ZnIn2Te4 (I-4): finding the biaxial strain in the (001) plane that gives the wanted density

I wanted the biaxial strain in the (001) plane at which ZnIn2Te4 (I-4) has a density of 5.80 g/cm³, to within 0.01 g/cm³. To find it, I ran PET-OMAD-S in UPET 0.3.1. Runs are possible at -1, -0.5, 0, +0.5 and +1 % and at no other settings.

The first run, at 0 %, gives 5.86 g/cm³. The result so far is too high. Since stretching a crystal usually lowers its density, I moved to +0.5 %, which gives 5.83 g/cm³. Drawing a straight line through the last two results puts the target near +1.00 %. So next is +1 %, giving 5.80 g/cm³. That is within the tolerance, so the search ends here.